# Picking one of the films that contain strontium by its ionisation energy

Among 12 films that contain strontium, which one comes to an ionisation energy of 3.913 eV, within 0.100 eV? To find out, PBE calculations are run in GPAW 26.7.0, one crystal at a time.

From previous calculations, the band gaps of the candidates are:

```
candidate,crystal structure,film,band gap (eV)
Sr3H2F4(111),–,"10 Å, H at the surface",4.4
SrCuO2(001),Cmcm,8.0 Å,0.6
SrMoO4(001),I4_1/a,6.1 Å,3.7
BaSrH4(101),P4/mmm,14.1 Å,1.3
SrGaSiH(11-20),P3m1,8.4 Å,0.7
Sr2NF(11-20),R-3m,7.6 Å,0.6
SrCaBr4(11-20),R-3m,5.2 Å,3.9
SrMgF4(010),Cmc2_1,14.7 Å,6.3
SrClF(100),P4/nmm,8.3 Å,5.1
SrBr2(100),Pnma,11.5 Å,4.4
SrF2(111),fluorite,6.8 Å,6.2
Sr2HfO4(010),Pbam,15.5 Å,2.9
```

For films that contain strontium, earlier results suggest that band gap and ionisation energy rise together: a larger band gap usually means a higher ionisation energy. This is how the candidates are chosen.

1. Candidate 1 is SrBr2(100). The calculation gives 6.790 eV.
2. Too high, so a smaller band gap is wanted next. SrGaSiH(11-20), with 0.7 eV, gives 4.061 eV.
3. The result is too high. We move to a crystal with a smaller band gap, SrCuO2(001) (0.6 eV), which gives 3.946 eV.

So this crystal meets the target 3.913 eV, and no further candidates need to be checked.